Using PBE in GPAW, calculate the maximum zone-centre phonon frequency without LO shift of 12 crystals that contain copper one by one until one comes to 369.71 cm⁻¹ within 8.00 cm⁻¹.

Table of mean nearest-neighbour distances for the candidates, taken from earlier calculations:

```json
[
  {"candidate": "AlCoCu2 (P4/mmm)", "mean nearest-neighbour distance (Å)": 2.5058},
  {"candidate": "Ta2Cu (P4/mmm)", "mean nearest-neighbour distance (Å)": 2.6063},
  {"candidate": "Cu2IF (Pmc2_1)", "mean nearest-neighbour distance (Å)": 2.2054},
  {"candidate": "CuInS2 (P3m1)", "mean nearest-neighbour distance (Å)": 2.3769},
  {"candidate": "NaCuI2 (P4/mmm)", "mean nearest-neighbour distance (Å)": 3.0533},
  {"candidate": "K2CuBiBr6 (Fm-3m)", "mean nearest-neighbour distance (Å)": 2.9238},
  {"candidate": "NiCu2 (fluorite)", "mean nearest-neighbour distance (Å)": 2.3815},
  {"candidate": "Cu3Si (Cu3Au type)", "mean nearest-neighbour distance (Å)": 2.5839},
  {"candidate": "Cs2InCuBr6 (Fm-3m)", "mean nearest-neighbour distance (Å)": 2.9415},
  {"candidate": "Lu3CuTe2S3 (P-62m)", "mean nearest-neighbour distance (Å)": 2.4828},
  {"candidate": "LiCuHgI4 (P222)", "mean nearest-neighbour distance (Å)": 2.7044},
  {"candidate": "CuF (wurtzite)", "mean nearest-neighbour distance (Å)": 1.9411}
]
```

Within crystals that contain copper, earlier results suggest that a larger mean nearest-neighbour distance mostly means a lower maximum zone-centre phonon frequency without LO shift. Candidates picked with that in mind.

For LiCuHgI4, taken first, the calculated maximum zone-centre phonon frequency without LO shift is 279.68 cm⁻¹. Since the last result is too low, tried CuInS2 (a smaller mean nearest-neighbour distance, 2.3769 Å) and got 313.19 cm⁻¹. Result below target. Next candidate Cu2IF, whose mean nearest-neighbour distance of 2.2054 Å is smaller. It gives 369.45 cm⁻¹. Match found: this is the crystal that was looked for. Search closed.